For CdGeSb2Te5 (P3m1), the aim is an in-plane stress of -1.5 GPa, within 0.1 GPa, and the biaxial strain in the (0001) plane needed for it is sought through calculations with rev-vdW-DF2 in VASP 6.6.1. Runs could be performed at -2, -1, +1 and +2 % and at no other settings.

The first run, at -1 %, gives -0.7 GPa. The value so far was too high. Since more stretching needs more tensile stress, the next run moved to -2 %, which gave -1.5 GPa. That result is within the tolerance, and no further runs were needed.